The question is which of 10 crystals that contain yttrium has a mean nearest-neighbour distance within 0.040 Å of 2.253 Å. Calculations with PBEsol in Quantum ESPRESSO 7.5 are made for one candidate after another. The following table lists the mean atomic mass, which is known for every candidate.

```
candidate,structure,mean atomic mass (u)
LaYO3,P3m1,55
CsKNaYCl6,F-43m,50
YTlTe2,R-3m,137
YAuSO,P3m1,83
YAlN2,P-4m2,36
YSc2N3,C2/m,37
YAl,CsCl type,58
LaYH2O4,P-1,37
YHfCu2Si4,P4mm,63
YSc2InN4,Cmme,44
```

Earlier results for crystals that contain yttrium point to a relation between mean atomic mass and mean nearest-neighbour distance. A higher mean atomic mass mostly comes with a larger mean nearest-neighbour distance. The search is guided by this relation.

The search starts with CsKNaYCl6, which gives 2.837 Å. The result is above the target. The next candidate, YSc2N3, has a lower mean atomic mass of 37 u and gives 2.264 Å. YSc2N3 meets the target of 2.253 Å with 2.264 Å. The search ends after two runs.